**Adjustment of the mean nearest-neighbour distance of CsRb2ScF6 (I4/m) by variation of the biaxial strain in the (110) plane**

This page records a search for the biaxial strain in the (110) plane that gives CsRb2ScF6 (I4/m) a mean nearest-neighbour distance of 2.2698 Å, within 0.0009 Å. All runs were made with PET-MAD-S 1.6+D3(BJ) in UPET. No settings other than -2.4, -1.2, 0, +1.2 and +2.4 % are accessible for the runs.

A first run at 0 % gives 2.2585 Å.

It is known that stretching a crystal usually moves its atoms apart. With the current value too low, the search was therefore moved to +1.2 %, which gave 2.2674 Å.

The direction was right, but the step was too short. A run further on, at +2.4 %, gives 2.2697 Å.

The result lies close enough to the target, and no further runs are needed. In total, three runs were made.